### Looking for a crystal with a chosen density among crystals of space group P6_3/m

I tried to identify which of 10 crystals of space group P6_3/m has a density matching 5.881 g/cm³ within 0.100 g/cm³. For this I ran MACE-MPA-0+D3(BJ) calculations in MACE, one candidate at a time. For every candidate the mean atomic mass was known beforehand, as shown in the table.

| candidate | mean atomic mass (u) |
|---|---|
| La2Si3O9 | 36.15 |
| Si3Sb2O9 | 33.70 |
| SiP2O7 | 20.20 |
| Ge3Sb2O9 | 43.24 |
| Si3Bi2O9 | 46.16 |
| Ge3N4 | 39.13 |
| Si3As2O9 | 27.01 |
| NaMo3Se3 | 78.25 |
| Si3N4 | 20.04 |
| Sn3N4 | 58.88 |

Since earlier results for crystals of space group P6_3/m show that a higher mean atomic mass mostly means a higher density, I used the mean atomic mass to decide where to look next. The first candidate I calculated was Ge3N4, and its density came out as 5.212 g/cm³. Since the result was below the target, I moved to a higher mean atomic mass and tried Si3Bi2O9 (46.16 u), which gave 5.533 g/cm³. I drew a straight line through my last two results, which reaches the target at a mean atomic mass of roughly 53.78 u. I therefore chose Sn3N4, whose mean atomic mass is 58.88 u, and got 5.825 g/cm³. That meets the target of 5.881 g/cm³ within the tolerance, so this is the crystal I wanted, found after three runs.